Finding the biaxial strain in the (001) plane that gives Ta5Si3 (I4/mcm) its target mean nearest-neighbour distance

At which biaxial strain in the (001) plane does the mean nearest-neighbour distance of Ta5Si3 (I4/mcm) hit 2.531 Å, within 0.002 Å? We find out by running PBEsol calculations in VASP. The settings available for runs are -1.6, -0.8, 0, +0.8 and +1.6 %, and only those.

The first run, at +1.6 %, gives 2.573 Å. So far the result is too high. We know that stretching a crystal usually moves its atoms apart, so that points to +0.8 % as the next setting. It gives 2.562 Å. The straight line through the two most recent runs hits the target around -1.45 %. At -1.6 %, the nearest available setting, we get 2.532 Å. Good enough: it is inside the tolerance band around 2.531 Å, so no further runs are needed.